I need the pressure at which Si (diamond) has a lattice parameter a of 5.4492 Å, with a tolerance of 0.0030 Å. To find it I ran PBE calculations in VASP at several settings. The settings open to me are 0, 1, 2 and 3 GPa. Nothing in between can be run.

A first calculation at 0 GPa yields 5.4681 Å. Status: the value is too high. From physics, pressure usually shortens the lattice parameters. I therefore ran 1 GPa next, which returned 5.4482 Å. This value is acceptable, and I stopped the search. For exactly 5.4492 Å, interpolation between the runs gives roughly 0.95 GPa.